The question is which of 10 crystals of space group I4/mmm that contain gallium has a density of 8.3 g/cm³, within 0.2 g/cm³. The density is calculated for one candidate at a time with MACE-MPA-0 in MACE 0.3.16.

The mean atomic mass, known beforehand for all candidates, is given in the table below.

```
candidate  mean atomic mass (u)
Y2Ga3N5                    45.7
CeGa2Ni2                   79.4
TaGa3                      97.5
Ga2BC2                     34.9
CaMn2Ga2                   57.9
GaIn2N3                    56.9
Al2GaN3                    27.6
Ga2PdPt5                  152.7
Ga2InC2                    55.7
Ga8P5N3                    47.2
```

Among crystals of space group I4/mmm that contain gallium, earlier results indicate that a higher mean atomic mass usually goes with a higher density. That trend is used to guide the search.

The first candidate is Ga8P5N3, and its density comes out at 5.5 g/cm³.

The value falls short, so the next choice is CeGa2Ni2, whose mean atomic mass of 79.4 u is higher. Its result is 7.6 g/cm³.

A linear estimate from the last two results points to a mean atomic mass of roughly 90.1 u. The nearest remaining crystal is TaGa3 (97.5 u), and its result is 10.3 g/cm³.

Unfortunately this one ends without a hit. Every result so far, read together with the rule that steered the search, points to a mean atomic mass between 79.4 u and 97.5 u, and none of the candidates we haven't tried yet lies in that range. For the record, CeGa2Ni2 came closest to 8.3 g/cm³ with 7.6 g/cm³.